# Finding the biaxial strain in the (001) plane at which LaH2 (fluorite) reaches a target density

Target: a density of 5.231 g/cm³ ± 0.006 g/cm³ for LaH2 (fluorite). Runs with PBEsol in VASP 6.6.1 vary the biaxial strain in the (001) plane until the target is met. Runs are possible only at 0, +1, +2 and +3 %.

We start at 0 % and get 5.353 g/cm³. The value so far is too high. Since stretching a crystal usually lowers its density, the next run uses +1 %. It gives 5.312 g/cm³. By a straight line through the two latest runs, the target falls at about +3.0 %. The closest setting, +3 %, yields 5.231 g/cm³. That is within the tolerance. The search ends after three runs.

In order of execution, the runs are as follows.

<table>
<tr><th>strain (%)</th><th>density (g/cm³)</th></tr>
<tr><td>0</td><td>5.353</td></tr>
<tr><td>1</td><td>5.312</td></tr>
<tr><td>3</td><td>5.231</td></tr>
</table>